For MgCr6Al2GaAs3 (P-6m2), the question is which biaxial strain in the (0001) plane brings the in-plane stress to -4.0 GPa within 0.4 GPa. Calculations with PBE in VASP were used to find out. In practice, runs were possible at the following settings and no others: -1, -0.5, +0.5 and +1 %.

Starting at +1 % gives a value of 3.4 GPa.

It is known that more stretching needs more tensile stress. As the result up to this point was too high, this pointed towards +0.5 %, which gave 1.8 GPa.

A linear estimate from the last two runs puts the target at roughly -1.31 %, so the next run was at -1 %, the closest setting available. It gives -3.8 GPa.

This is close enough to -4.0 GPa to meet the tolerance, and so the search ended.

For reference, every run is summarised in the following table in the order it was performed.

| strain (%) | in-plane stress (GPa) |
|---|---|
| 1 | 3.4 |
| 0.5 | 1.8 |
| -1 | -3.8 |